We looked for a bulk modulus of 48.2 GPa, within 6.0 GPa, among 12 crystals with the Heusler structure. One candidate at a time was calculated with MACE-MPA-0 in MACE.

The mean nearest-neighbour distance of each candidate is known from earlier calculations and is listed below.

| candidate | mean nearest-neighbour distance (Å) |
|---|---|
| TiNbMo2 | 2.781 |
| ZrGaCo2 | 2.621 |
| MnCo2Sb | 2.595 |
| Al2CoCu | 2.508 |
| VRuGe2 | 2.642 |
| Li2LaSn | 3.032 |
| NbAl2Ni | 2.635 |
| SrCaCd2 | 3.441 |
| Li2LaAl | 3.012 |
| RuWGe2 | 2.673 |
| LiMg2Hg | 2.934 |
| TiZn2Pt | 2.674 |

Among crystals with the Heusler structure, a larger mean nearest-neighbour distance mostly goes with a lower bulk modulus, according to earlier results. We use this to guide the search.

We started with TiZn2Pt, which gave 140.4 GPa.

To lower the result, the next candidate needed a larger mean nearest-neighbour distance. Li2LaAl, with 3.012 Å, gave 50.6 GPa.

It is therefore the crystal that was looked for. The search required two runs.